In this exercise we ask at which biaxial strain in the (0001) plane the strain normal to the plane of B2PN (P3m1) reaches 0.34 %, within 0.03 %. We answer the question with PBEsol calculations in VASP. The set of possible settings is fixed: runs can be made at -1.5, -0.75, +0.75 and +1.5 %, but not at any other value.

At -0.75 %, where we start, the calculation gives 0.14 %. Since the value is too low and a crystal that is stretched in a plane usually gets thinner across it, there is no need to test settings on the other side. The next run, at -1.5 %, produces 0.33 %. That is close enough to the target of 0.34 %, and the search stops after two runs.